The question here is which biaxial strain in the (001) plane brings the band gap of K2TaNbO6 (P4mm) to 1.497 eV within 0.007 eV, and we address it with PBE in GPAW 26.7.0. Runs were possible at -1.6, -0.8, 0, +0.8 and +1.6 % and at no other settings, which limits the question to these points.

At 0 %, the initial run gives 1.578 eV. This is too high, and a single run does not show which way to go, so a second run is made at +1.6 %. It gives 1.500 eV. The value is therefore acceptable, and the search concludes after two runs in total.